Among 11 crystals of three elements, which has a minimum optical phonon frequency of 58 cm⁻¹, within 7 cm⁻¹? To find out, we calculated the minimum optical phonon frequency of one candidate at a time with LDA in CP2K 2026.2. The mean atomic mass of every candidate is known in advance and is listed below.

\begin{tabular}{lrr}
\hline
candidate & structure & mean atomic mass (u) \\
\hline
ScAlN2 & P4/mmm & 25 \\
YScN2 & I4\_1/amd & 40 \\
SnPbSe2 & P4/nmm & 121 \\
In2SbP & R3m & 96 \\
ZrCoAs & half-Heusler & 75 \\
AlNi3C & Pm-3m & 43 \\
Ga4AsN3 & P-43m & 49 \\
SiSeS & P2/m & 46 \\
Al2GaAs3 & P3m1 & 58 \\
GeSb4Se4 & P-3m1 & 97 \\
CsKTe & half-Heusler & 100 \\
\hline
\end{tabular}

Earlier results for crystals of three elements show that those with a higher mean atomic mass mostly have a lower minimum optical phonon frequency. We use this to guide the choice of candidates.

We started with AlNi3C, which gives 105 cm⁻¹. This is above the target, so we turned to Al2GaAs3, whose mean atomic mass of 58 u is higher. Its result is 61 cm⁻¹. This crystal is the one we were looking for, and the search ends here.